Exercise: which of 9 crystals that contain copper has an effective hole mass of 0.534 mₑ, within 0.040 mₑ? The effective hole mass is calculated with r2SCAN in VASP, one candidate at a time. From earlier calculations, the candidates have the following values of minimum direct gap.

\begin{tabular}{lrr}
\hline
candidate & structure & minimum direct gap (eV) \\
\hline
MgCuAgSiS4 & I-4 & 1.9 \\
RbTiCuN2 & P-4m2 & 1.4 \\
ZnCuAgSiSe4 & I-4 & 0.7 \\
AlInCu2S4 & P-3m1 & 1.6 \\
NbCu3Se3S & R3m & 2.0 \\
MgCuP & P4/nmm & 0.9 \\
CuSiPS & R3m & 1.2 \\
Lu4Cu4Se7S & Imm2 & 1.6 \\
Al4Cu2AsPSe4 & C222 & 1.2 \\
\hline
\end{tabular}

Guide: in earlier results for crystals that contain copper, the effective hole mass is mostly larger where the minimum direct gap is larger. First, RbTiCuN2. Its effective hole mass comes out as 1.500 mₑ. To bring the value down, we choose a smaller minimum direct gap. ZnCuAgSiSe4 has 0.7 eV and gives 0.299 mₑ. A linear estimate places the target at about 0.8 eV in minimum direct gap. Of the remaining crystals, MgCuP (0.9 eV) is nearest. Result: 0.197 mₑ. Against the rule of thumb, MgCuP lands further from the target. Clearly minimum direct gap alone does not decide, and we continue. To bring the value up, we choose a larger minimum direct gap. CuSiPS has 1.2 eV and gives 0.510 mₑ. This is the crystal sought, found after four runs.